We sought, among 12 crystals that contain caesium, a crystal with a band gap of 4.914 eV, within 0.200 eV. The band gap was calculated for one candidate at a time with MS2 in GPAW. The crystal structures had previously been relaxed with PBE.

The candidates and their known mean atomic mass are as follows.

\begin{tabular}{lr}
\hline
candidate & mean atomic mass (u) \\
\hline
CsRb3I2Br2 (I4/mmm) & 100.37 \\
Cs4LiAgBi2 (C2/m) & 133.05 \\
CsRb2KI2Br2 (I-4m2) & 94.57 \\
CsLaAl2As2 (Pm) & 79.27 \\
CsPbBr3 (cubic perovskite) & 115.96 \\
CsTlAs2F12 (P-1) & 44.69 \\
Cs2Na2PBr (P4mm) & 70.45 \\
Cs2SnPbI6 (P4/mmm) & 135.31 \\
CsK3I2Br2 (I4/mmm) & 82.98 \\
CsTlSnF6 (P3m1) & 63.33 \\
CsRb (CsCl type) & 109.19 \\
Cs2GeF6 (Fm-3m) & 50.27 \\
\hline
\end{tabular}

For crystals that contain caesium, earlier calculations indicate that the band gap is mostly smaller where the mean atomic mass is higher. This relation informed the order in which candidates were examined.

We began with Cs2SnPbI6, obtaining a band gap of 0.838 eV.

The value lies below the target. The next candidate, CsK3I2Br2, has a lower mean atomic mass of 82.98 u and yields 4.429 eV.

Joining the last two points by a straight line suggests a mean atomic mass of roughly 75.91 u. We therefore calculated CsLaAl2As2 (79.27 u), the closest of those left, obtaining 0.458 eV.

Contrary to the expected trend, CsLaAl2As2 moves the result away from the target, so the mean atomic mass cannot be the sole guide. Since the result is too low, a candidate with a lower mean atomic mass was selected, namely CsTlAs2F12 (44.69 u), which gives 5.049 eV.

This crystal is therefore the one sought, and the search ends here.